## Finding the number of layers that gives WTe2 (P6_3/mmc) the wanted band gap

Here's a search for the number of layers at which WTe2 (P6_3/mmc) has a band gap of 1.35 eV (tolerance 0.02 eV). All runs are HSE06@PBE, done in GPAW. The crystal structures were relaxed beforehand with a different method, rev-vdW-DF2. Keep in mind that runs are only possible at 1, 2, 3 and 4 layers, so the answer has to be one of those settings.

First run: 1 layer, giving 1.68 eV. Since the first run used an extreme setting and its value was too high, the search can only move one way from there. The next run, with 2 layers, gave 1.46 eV. Right direction, not enough distance. Going further to 3 layers gives 1.36 eV. That's within the tolerance, so the search is done.